Finding a crystal with a given effective hole mass among crystals that contain nitrogen

Which of 12 crystals that contain nitrogen has an effective hole mass of 0.39 mₑ, within 0.07 mₑ? We calculate the effective hole mass for one candidate at a time, with r2SCAN in Quantum ESPRESSO. PBEsol provides the relaxed structures. The calculations here start from them.

Earlier work gives us the band gap for all candidates. The table collects them.

| candidate | structure | band gap (eV) |
|---|---|---|
| HfZnN2 | I4_1/amd | 1.17 |
| RbN3 | P4/mmm | 4.17 |
| Y4N3F3 | C2 | 2.04 |
| YSc3B2N6 | Cm | 2.44 |
| KN3 | P4/mmm | 3.99 |
| B2PN | P3m1 | 0.51 |
| CsN3 | P4/mmm | 4.21 |
| MgMoN2 | P6_3/mmc | 0.85 |
| YSc3Al2N6 | Cm | 2.50 |
| Sr3NCl3 | Pm-3m | 1.50 |
| B4PN3 | P-43m | 1.88 |
| ZnSiN2 | P3m1 | 1.00 |

The choice follows a trend from earlier results for crystals that contain nitrogen: a larger band gap mostly comes with a larger effective hole mass.

1. First we calculate Y4N3F3. We get 2.32 mₑ.
2. This is too high. So we pick a crystal with a smaller band gap: B2PN, with 0.51 eV. It gives 0.30 mₑ.
3. The last two results give a linear estimate: a band gap of about 0.58 eV. We take MgMoN2, at 0.85 eV, as the nearest remaining candidate. It gives 0.41 mₑ.

This is within the tolerance of the target, and the search stops after three runs.